The question here is at which biaxial strain in the (0001) plane the Fermi velocity of PdTe2 (CdI2 type) comes to 6.58 ×10⁵ m/s, to within 0.03 ×10⁵ m/s. Calculations with PBEsol in Quantum ESPRESSO are used to find it. Calculations can be run only at the settings -2.4, -1.2, 0, +1.2 and +2.4 %.

Our starting point is 0 %. There the result is 6.74 ×10⁵ m/s.

The value is above the target. With only one run we cannot yet tell the direction, so we try −1.2 % next, which gives 6.90 ×10⁵ m/s.

A straight line through the last two runs reaches the target at about +1.2 %. The nearest setting available is +1.2 %, which gives 6.58 ×10⁵ m/s.

That lies close enough to the target of 6.58 ×10⁵ m/s, and the search is complete after three runs.

Let us collect the runs from this section in one table, keeping the order in which they were done.

```
strain (%)  mean Fermi velocity (×10⁵ m/s)
0                                     6.74
−1.2                                  6.90
1.2                                   6.58
```